The in-plane stress of NiCl2 (R-3m) depends on the biaxial strain in the (0001) plane. Target: 2.25 GPa, tolerance 0.20 GPa. Each run is a rev-vdW-DF2 calculation in VASP 6.6.1. We can run at -2, -1, +1 and +2 % and at no other setting.

We begin at +1 % and get 1.17 GPa.
Current result: too low. From physics, more stretching needs more tensile stress. So the search moves to +2 %. Result: 2.27 GPa.
The target was 2.25 GPa. This result is within the tolerance, so the search stops.